The question here is at which biaxial strain in the (001) plane the strain normal to the plane of BaSiO3 (Amm2) reaches 1.42 %, within 0.10 %. I answer it with calculations using PBEsol in VASP. Runs are possible only at the following settings: -2, -1, +1 and +2 %.

I start at -1 %, which gives 0.68 %. The value so far is too low. Since a crystal that is stretched in a plane usually gets thinner across it, the next run moves to -2 %, which gives 1.43 %. That is close enough to the target of 1.42 %, and the search stops after two runs. Between the runs, an interpolation puts the exact value of 1.42 % at about -1.99 %.